This section locates, by vdW-DF3-opt2 calculations in Quantum ESPRESSO 7.5, the biaxial strain in the (110) plane for which the Fermi velocity of AlRu (CsCl type) equals 5.553 ×10⁵ m/s within 0.010 ×10⁵ m/s. Calculations are available only at -1.5, -0.75, 0, +0.75 and +1.5 %.

The first run, at −0.75 %, gives 5.598 ×10⁵ m/s. With the value too high and only one point available, the direction is unclear. A second run at −1.5 % gives 5.652 ×10⁵ m/s. Drawing a straight line through the last two results gives about −0.13 % for the target. At 0 %, the nearest setting available, the result is 5.548 ×10⁵ m/s. This value falls within the tolerance, and no further runs are needed.